Which of 9 crystals of space group Fm-3m that contain oxygen has an effective hole mass of 0.414 mₑ, within 0.030 mₑ? To answer this, the effective hole mass was calculated one candidate at a time using r2SCAN in VASP 6.6.1. For the structures, I used geometries that had been relaxed earlier with PBEsol.

The band gap of each candidate is already known from earlier calculations and is listed in the table below.

| candidate | band gap (eV) |
|---|---|
| Ti2GeSnO6 | 1.529 |
| Ba2ScTaO6 | 3.619 |
| Ba2ZrHfO6 | 3.896 |
| Ca2TiMnO6 | 1.679 |
| Sr2HfPbO6 | 3.247 |
| Ti2SnPbO6 | 1.509 |
| ZrSn2PbO6 | 2.159 |
| ZrTiPb2O6 | 2.770 |
| TiSiPb2O6 | 1.985 |

Previous results for crystals of space group Fm-3m that contain oxygen reveal a tendency for a larger band gap to accompany a larger effective hole mass, and the candidates were chosen with this in mind.

The search begins with Sr2HfPbO6, for which the calculation gives 1.259 mₑ.

As this is too high, a crystal with a smaller band gap was needed, so Ti2SnPbO6 (band gap of 1.509 eV) came next and gave 0.414 mₑ.

This meets the target of 0.414 mₑ within the tolerance, so the search ends with this crystal after two runs.